This search looks for the thickness of a film with (10-10) faces that gives Co (hcp) a work function of 3.839 eV, within 0.002 eV. Each run is a calculation with PBEsol in GPAW. Before these calculations, the structures had already been relaxed with PBE. The calculations could be run only at 6.5, 8.6, 10.8 and 13 Å.

The search begins at 10.8 Å, which gives 3.846 eV. The value is too high. One run cannot tell us the direction, so we try 6.5 Å next. The result is 3.749 eV. The target lies between the results at 6.5 Å and 10.8 Å. So the next run is at 8.6 Å, between the two. It gives 3.840 eV. That is within the tolerance, so the search ends here.

The runs are gathered in the table that follows. Their order matches the order in which they were made.

```json
[
  {"thickness (Å)": 10.8, "work function (eV)": 3.846},
  {"thickness (Å)": 6.5, "work function (eV)": 3.749},
  {"thickness (Å)": 8.6, "work function (eV)": 3.840}
]
```